Tuning the maximum zone-centre phonon frequency without LO shift of GaInSb2 (P3m1) by biaxial strain in the (0001) plane

Using GPAW 26.7.0 with PBEsol, runs at several values of the biaxial strain in the (0001) plane are made until the maximum zone-centre phonon frequency without LO shift of GaInSb2 (P3m1) is within 1 cm⁻¹ of 199 cm⁻¹. Runs are available only at the following settings: -2, -1, 0, +1 and +2 %.

The first run, at 0 %, gives 207 cm⁻¹. The value is above the target, and a single run cannot tell the direction. A second run at −1 % gives 211 cm⁻¹. A linear estimate based on the last two runs suggests +2.0 %. Since +2 % is the nearest setting available, that is where the next run goes. It gives 199 cm⁻¹. This result is close enough to the target of 199 cm⁻¹, and the search stops after three runs.